A search through crystals of space group P-3m1 that contain carbon for a given minimum optical phonon frequency

The task is to find a crystal among 12 crystals of space group P-3m1 that contain carbon whose minimum optical phonon frequency is 163.6 cm⁻¹. A deviation of 6.0 cm⁻¹ is allowed. We calculate one candidate after another with r2SCAN in VASP 6.6.1. Earlier calculations give the volume per atom of every candidate. These values are listed below.

| candidate | volume per atom (Å³) |
|---|---|
| Zr2CN | 12.6 |
| Sc3C2Br | 15.9 |
| Rb2PtC2 | 26.3 |
| Sc3C2Cl | 15.1 |
| Sc3C2I | 17.1 |
| Cs2PtC2 | 29.4 |
| K2PtC2 | 23.8 |
| Ti2CN | 9.9 |
| SiC | 10.6 |
| Hf2CN | 12.0 |
| ZrTa2C3 | 11.7 |
| Sc3C2F | 13.2 |

The choice is guided by earlier results for crystals of space group P-3m1 that contain carbon. In those, the volume per atom and the minimum optical phonon frequency mostly move in opposite directions. A larger volume per atom therefore points to a lower minimum optical phonon frequency.

First comes Sc3C2Cl. The calculated minimum optical phonon frequency is 111.8 cm⁻¹.

The result is below the target. The next candidate should have a smaller volume per atom. We take Ti2CN, whose volume per atom is 9.9 Å³. It gives 244.5 cm⁻¹.

A straight line through the last two results puts the target at a volume per atom of about 13.1 Å³. Of the remaining candidates, Sc3C2F comes nearest, with 13.2 Å³. It gives 90.7 cm⁻¹.

By a straight line through the last two results, we need a volume per atom of about 11.6 Å³. ZrTa2C3 has 11.7 Å³, the nearest value left. Its result is 94.3 cm⁻¹.

We are below the target. Next is SiC, with a smaller volume per atom of 10.6 Å³. Its result is 166.8 cm⁻¹.

This crystal meets the tolerance. The search ends after five runs.